Using MACE-MPA-0 in MACE 0.3.16, I searched for the biaxial strain in the (10-10) plane at which the in-plane stress of GaAs (wurtzite) equals −1.509 GPa, within a tolerance of 0.300 GPa. As it stands, we can compute results at -2, -1, +1 and +2 % and at no other settings.

The starting point was +1 %, where the result was 1.207 GPa. It is known that more stretching needs more tensile stress. As the value was too high, the next run used −2 %, and the result was −2.767 GPa.

Drawing a straight line through the last two results, one arrives at about −1.1 %. The closest setting available is −1 %, and it gave −1.333 GPa. With this result the target is met within the tolerance, after three runs.

All runs referred to so far appear in the table below, in the sequence in which they were performed.

```
strain (%)  in-plane stress (GPa)
1                           1.207
−2                         −2.767
−1                         −1.333
```